Finding the share of Rb replaced by Cs that gives RbBr (rock salt) a chosen density

The goal is the share of Rb replaced by Cs at which RbBr (rock salt) has a density of 3.793 g/cm³, to within 0.020 g/cm³. Each run uses PET-OMAD-S in UPET 0.3.1. The choice of setting is limited to 0, 25, 50, 75 and 100 %.

The first run, at 25 %, gives 3.510 g/cm³. The result lies below the target. Which way to move is not yet clear, so a second run follows at 50 %. It gives 3.603 g/cm³.

The value moved toward the target but did not reach it. A run further on, at 75 %, gives 3.703 g/cm³. A straight line through the last two runs reaches the target near 98 %. The nearest available setting is 100 %, which gives 3.806 g/cm³. Close enough to the target of 3.793 g/cm³. The search ends after four runs.